### Matching a required formation energy within a set of crystals that contain lanthanum

From 10 crystals that contain lanthanum, a crystal is to be identified whose formation energy is −2.494 eV/atom, within 0.090 eV/atom. The formation energy is obtained one candidate at a time from SevenNet-l3i5 calculations in SevenNet 0.13.0. The values of volume per atom from earlier calculations are collected in the following table.

| candidate | structure | volume per atom (Å³) |
|---|---|---|
| La2ScO2 | I4/mmm | 27.8 |
| KLaTi2O6 | Amm2 | 12.3 |
| LaCo2P2 | I4/mmm | 16.0 |
| LaAlO3 | R-3c | 11.1 |
| La2TiGaO6 | R-3 | 12.3 |
| La2ZnSnO6 | R-3 | 13.5 |
| LaTa2AgO7 | P4/mmm | 15.2 |
| LaInCu2 | Heusler | 20.4 |
| La3TiAl2O9 | P4/mmm | 11.6 |
| KLaZr2O6 | Amm2 | 14.8 |

Earlier results for crystals that contain lanthanum show that those with a larger volume per atom mostly have a higher formation energy. This guides the choice of candidates.

For La3TiAl2O9, the first candidate, the calculation gives −3.261 eV/atom. Since the value is too low, a candidate with a larger volume per atom is chosen, namely LaTa2AgO7 (15.2 Å³). The calculation gives −2.560 eV/atom. This lies within the tolerance, and the crystal is accordingly the one sought.